**Choice of biaxial strain in the (001) plane for a target in-plane stress of Ag2Au3Sn (C2/m)**

We search for the biaxial strain in the (001) plane that brings the in-plane stress of Ag2Au3Sn (C2/m) to 3.77 GPa, within 0.50 GPa, using PBEsol calculations in VASP. Calculations are available only at -2.4, -1.2, +1.2 and +2.4 %.

The run at −2.4 % comes first and gives −6.34 GPa.

Because more stretching needs more tensile stress, a value that is too low points to the next setting, +1.2 %. It gives 2.43 GPa.

The last step went the right way but not far enough, so +2.4 % is next. It gives 4.07 GPa.

This lies within the tolerance, and the search is complete.

Between the runs, the interpolated setting for exactly 3.77 GPa is about +2.18 %.